### Films with (010) faces: screening by ionisation energy

For 13 films with (010) faces, the ionisation energy is not yet known. The crystal that reaches 5.305 eV, within 0.200 eV, is located by calculating the candidates successively with HSEsol in VASP. All structures used here were first relaxed with PBE.

Previous calculations have established the band gap of all candidates. The values are collected in the table that follows.

| candidate | crystal structure | film | band gap (eV) |
|---|---|---|---|
| AgBiS(010) | Pnma | 6.6 Å | 1.07 |
| Sn2Sb2Se5(010) | Cm | 5.9 Å | 1.79 |
| SiGe(010) | Cm | 4.0 Å, H-capped | 2.77 |
| TiO2(010) | Pbca | 9.3 Å | 4.06 |
| MgHf2O5(010) | Cmcm | 10.3 Å | 5.05 |
| Al3InSb2P2(010) | Cm | 10.6 Å | 1.42 |
| GaInSbAs(010) | Pmm2 | 11.0 Å | 0.73 |
| TiSiO4(010) | Pmn2_1 | 9.0 Å | 4.49 |
| CaTi2O5(010) | Pmmn | 17.6 Å | 4.45 |
| CaV2O6(010) | C2/m | 7.3 Å | 4.41 |
| YIn2N3(010) | Immm | 9.7 Å | 1.18 |
| Al5SbAs3P(010) | Imm2 | 4.1 Å | 2.08 |
| NaCuO2(010) | C2/m | 8.3 Å | 1.44 |

Within films with (010) faces, earlier calculations show that a higher ionisation energy mostly accompanies a larger band gap. Candidates are chosen with this in mind.

For MgHf2O5(010), the first candidate, the calculation yields 8.355 eV. As the result exceeds the target, the next candidate should have a smaller band gap. Al5SbAs3P(010), with 2.08 eV, gives 5.565 eV. Drawing a straight line through the last two points, one expects the target at a band gap of roughly 1.80 eV. Sn2Sb2Se5(010), with 1.79 eV, lies nearest to this and yields 5.368 eV. Since this result is within the tolerance, the crystal in question is the one looked for.